Goal: find, among 12 crystals of space group Pm-3m, a crystal with a transverse speed of sound of 1.910 km/s, within 0.100 km/s. We run WC in SIESTA on one candidate at a time. From earlier calculations we already know the mean nearest-neighbour distance for every candidate. The table lists them.

```
candidate  mean nearest-neighbour distance (Å)
SrPb3O4                                   2.59
SnPb3Te4                                  3.22
Pb4SeS3                                   3.00
Sr3PbO4                                   2.57
Li8Se3S                                   2.54
Mg8SiGe3                                  2.76
MgSn3Se4                                  2.95
Mg8Si3Ge                                  2.76
Ti3NbN4                                   2.14
Li8SeS3                                   2.50
Mg3SnSe4                                  2.83
Pb4Se3S                                   3.05
```

Looking at earlier results for crystals of space group Pm-3m, we see that a larger mean nearest-neighbour distance usually comes with a lower transverse speed of sound. That tells us where to look.

First up is SrPb3O4: 2.236 km/s. The value being too high, the search turns to Mg8Si3Ge, which has a larger mean nearest-neighbour distance (2.76 Å). Its calculated value is 4.608 km/s. So Mg8Si3Ge took us further from the target, even though mean nearest-neighbour distance said otherwise. Mean nearest-neighbour distance is only a rough guide, and the search continues. Since the result is above the target, we pick SnPb3Te4 with its larger mean nearest-neighbour distance of 3.22 Å. That gives 1.922 km/s. So the search stops here: this crystal is the one, found after three runs.